Locating a target density of states near the Fermi level among crystals that contain cobalt

One candidate at a time, the density of states near the Fermi level of 11 crystals that contain cobalt is calculated with SCAN in VASP 6.6.1 until one lies within 0.03 states/eV per atom of 0.15 states/eV per atom. The following table gives the mean atomic mass of each candidate, which is already known.

\begin{tabular}{lrr}
\hline
candidate & structure & mean atomic mass (u) \\
\hline
CoNiPtSi6 & I4mm & 53 \\
MnCoNi6 & R-3m & 58 \\
Fe2CoNi4Pt & Pmmm & 75 \\
Co2AgRh & P3m1 & 82 \\
CoPt & CsCl type & 127 \\
Hf2CoNi2Si4 & Imm2 & 72 \\
CoNi2Si6 & P-3m1 & 38 \\
CoRuB2 & P2\_1/m & 45 \\
ScCo2Si2 & I4/mmm & 44 \\
TaCo2Ru & P4/mmm & 100 \\
LaCo2Ge2 & I4/mmm & 80 \\
\hline
\end{tabular}

For crystals that contain cobalt, earlier results point to a link: a higher mean atomic mass usually comes with a higher density of states near the Fermi level. The search uses this as a guide.

For Co2AgRh, the first candidate, the density of states near the Fermi level comes out as 0.68 states/eV per atom. The value lies above the target, so the search turns to a lower mean atomic mass and takes CoNi2Si6, at 38 u. This gives 0.14 states/eV per atom. Here the search stops, since this crystal meets the target within the tolerance.